## InAlSb2 (P-4m2): isotopically pure lattice thermal conductivity at 300 K against biaxial strain in the (001) plane

Question: at which biaxial strain in the (001) plane does the isotopically pure lattice thermal conductivity at 300 K of InAlSb2 (P-4m2) reach 12.46 W/(m K), within 0.07 W/(m K)? We answer this with PBEsol calculations in VASP. Runs are only possible at -2.25, -1.5, -0.75 and 0 %.

At 0 %, the first calculation gives 13.36 W/(m K). The opening run used one end of the settings. Its value is above what we want. Only the settings on one side can help now. With −0.75 %, the result is 12.93 W/(m K).

From a linear estimate, the target lies at about −1.57 %. We pick −1.5 %, the nearest available setting, and get 12.47 W/(m K). That is within the tolerance of the target. The search ends here.